Screening of films with (100) faces for a chosen work function

The aim is a work function of 4.892 eV (within 0.060 eV) among 9 films with (100) faces. PBEsol calculations in GPAW 26.7.0 treat one candidate at a time.

The table below lists the mean nearest-neighbour distance of each candidate, known from earlier calculations.

```
candidate        crystal structure                    film  mean nearest-neighbour distance (Å)
Mn2As(100)                  P4/nmm                   8.9 Å                               2.4067
V5S2O8(100)                      –  11 Å, S at the surface                               1.9014
CsCoCuS2(100)                I-4m2                   3.8 Å                               2.3875
Zr2HfTiSi4(100)                  –  7 Å, Hf at the surface                               2.5095
TiSi2(100)                       –  7 Å, Ti at the surface                               2.4563
NiPdGe2(100)                Pmn2_1                   3.5 Å                               2.4413
AlFe2B2(100)                  Cmmm                   8.7 Å                               1.9762
CoIrSi2(100)                  P2_1                  13.7 Å                               2.3310
VO2(100)                    rutile                   4.5 Å                               1.7913
```

Within films with (100) faces, previous results link a larger mean nearest-neighbour distance mostly to a smaller work function. The next candidate is chosen with this in mind. Starting with AlFe2B2(100) yields 4.957 eV. A larger mean nearest-neighbour distance is needed, and CoIrSi2(100) (2.3310 Å) is calculated next, returning 4.859 eV. Matching the target of 4.892 eV, this crystal is the one sought, found after two runs.